We search 10 crystals that contain iodine for an effective electron mass of 0.15 mₑ, with a tolerance of 0.01 mₑ. Candidates are calculated one by one using PBE in FLEUR MaX-R8.1. All structures had been relaxed beforehand with r2SCAN.

For each candidate the band gap is already known from previous calculations, as shown below.

\begin{tabular}{lrr}
\hline
candidate & structure & band gap (eV) \\
\hline
AgI & zinc blende & 1.34 \\
CsPbICl2 & P4/mmm & 1.57 \\
CuI & zinc blende & 1.18 \\
CsPbI3 & cubic perovskite & 1.42 \\
CsI & CsCl type & 3.79 \\
LiI & rock salt & 4.29 \\
RbI & CsCl type & 3.44 \\
CsSnI2Cl & P4/mmm & 0.35 \\
KI & CsCl type & 3.33 \\
CsPbI2Cl & P4/mmm & 1.47 \\
\hline
\end{tabular}

Among crystals that contain iodine, a larger band gap has mostly gone with a larger effective electron mass in earlier results. The search uses this to choose candidates. For CsPbICl2, the first candidate, the calculation gives 0.19 mₑ. Since the value is above the target, the next choice is CuI, whose band gap is smaller at 1.18 eV. The result is 0.15 mₑ. The result matches the target of 0.15 mₑ, so this is the crystal sought. The search ends after two runs.